There are 10 crystals of space group I-4 to choose from, and the one wanted has a minimum direct gap of 3.16 eV, to within 0.09 eV. Its minimum direct gap is found by calculations with HSE06 in the unnamed plane-wave code, done for one candidate after another. Earlier calculations give the formation energy for every candidate, as shown in the following table.

| candidate | formation energy (eV/atom) |
|---|---|
| MgBeSi2As4 | −0.31 |
| AlGaSe5 | −0.54 |
| LiCdAgSiS4 | −0.84 |
| LiAl2AgSe4 | −1.01 |
| MgCdPb2P4 | −0.07 |
| LiAl2AgS4 | −1.17 |
| InAg2BS4 | −0.44 |
| Cu2ZnSnSe4 | −0.53 |
| LiIn2AgS4 | −0.82 |
| Zn2SiSnP4 | −0.32 |

Earlier results for crystals of space group I-4 show that those with a higher formation energy mostly have a lower value of the minimum direct gap. This was used to guide the choice of candidates.

Starting with InAg2BS4, the minimum direct gap comes out as 2.41 eV. The value is too low. The next choice is therefore LiIn2AgS4, which has a lower formation energy of −0.82 eV/atom, and its result is 2.41 eV. This is too low, so the next candidate has a lower formation energy: LiAl2AgSe4, with −1.01 eV/atom. It gives 3.18 eV. Since this lies within the tolerance, this crystal is the one being searched for.